**Selecting among crystals with the bcc structure by Fermi velocity**

This search covered 13 crystals with the bcc structure and sought a Fermi velocity of 3.0 ×10⁵ m/s, within 0.4 ×10⁵ m/s. Each candidate was calculated individually with AM05 using Quantum ESPRESSO 7.5. The following table lists the candidates together with their mean nearest-neighbour distance, taken from earlier calculations.

| candidate | mean nearest-neighbour distance (Å) |
|---|---|
| Fe | 2.4103 |
| As | 2.8554 |
| Ru | 2.6102 |
| Bi | 3.3915 |
| Ir | 2.6586 |
| Sb | 3.2227 |
| Au | 2.8054 |
| Co | 2.3876 |
| Rb | 4.9151 |
| Cs | 5.3463 |
| Pt | 2.6966 |
| Ta | 2.8394 |
| Cu | 2.4461 |

Previous results on crystals with the bcc structure showed the mean nearest-neighbour distance and the Fermi velocity mostly rising together, those with a larger mean nearest-neighbour distance having a higher Fermi velocity. This guided the search. First, 3.8 ×10⁵ m/s was obtained for Ru. To lower the result, we selected Cu, whose mean nearest-neighbour distance of 2.4461 Å was smaller, and obtained 10.8 ×10⁵ m/s. With Cu, the result moved in the wrong direction, which indicated that the mean nearest-neighbour distance was not all that counted. Further candidates were calculated. As the result was too high, Co followed, with a smaller mean nearest-neighbour distance of 2.3876 Å. It gave 3.2 ×10⁵ m/s. This value fell within the tolerance, so the crystal was accepted and the search was concluded.